Calculations with revPBE in SIESTA are run on one candidate at a time to find which of 14 crystals that contain titanium has a density of 4.325 g/cm³, within 0.100 g/cm³.

For every candidate, the mean atomic mass is known in advance and is listed in the following table.

```
candidate,structure,mean atomic mass (u)
TiTaO4,Cmmm,49
TiVCN,R3m,31
Ti3AlC2,P6_3/mmc,32
TiCrCN,R3m,31
PbTiO3,cubic perovskite,61
Hf3TiO8,P-43m,59
ZrTi2Pb3O9,Cmmm,64
TiSi,Cmmm,38
Ba2ZrTiO6,Amm2,51
Sr2HfTiN4,C2/m,57
Ti3AlC,Pm-3m,37
TiGe,P4/nmm,60
TiO2,P2_1/c,27
BaCaTi2O6,P4/mmm,37
```

Among crystals that contain titanium, earlier results indicate that a higher mean atomic mass mostly goes with a higher density, so the search was steered by the mean atomic mass of each candidate.

1. The first candidate is TiTaO4, which gives 6.996 g/cm³.
2. The result is too high. A crystal with a lower mean atomic mass is chosen next, namely TiO2, with 27 u, and the calculation gives 4.346 g/cm³.

That result matches the target of 4.325 g/cm³, so this crystal is the one that was sought.